Which of these 11 crystals of space group C222 has a Young's modulus of 102.1 GPa, within 10.0 GPa? The Young's modulus is calculated for one candidate at a time with PBEsol in the unnamed code. We have the formation energy for all candidates from earlier calculations. They are listed here.

```
candidate,formation energy (eV/atom)
W2MoSi6,-0.4497
NiAuSn8,-0.1489
Zr2HfTiO8,-3.3827
Zr2TaGe6,-0.5337
Zr3HfO8,-3.4853
Mn2TeSe,-0.1237
Al2Ga4As5P,-0.3669
AlGa2In3As6,-0.2580
Ti2TaGe6,-0.4662
Zn3CdAs8,-0.0520
TiV2Si6,-0.6165
```

We can use a trend seen before in crystals of space group C222: a higher formation energy mostly comes with a lower Young's modulus. It points to the next candidate.

The first candidate is Ti2TaGe6. Its Young's modulus comes out at 262.6 GPa. The result is too high. We move to Mn2TeSe, whose formation energy is higher at -0.1237 eV/atom, and get 28.6 GPa. The linear estimate is a formation energy of about -0.2313 eV/atom. AlGa2In3As6, whose formation energy is -0.2580 eV/atom, comes nearest and gives 83.2 GPa. That is too low, so next is a crystal with a lower formation energy. This is W2MoSi6, at -0.4497 eV/atom, and it gives 387.6 GPa. Since the result is too high, we turn to Al2Ga4As5P, which has a higher formation energy (-0.3669 eV/atom). It gives 108.1 GPa. Found it after five runs. The search ends.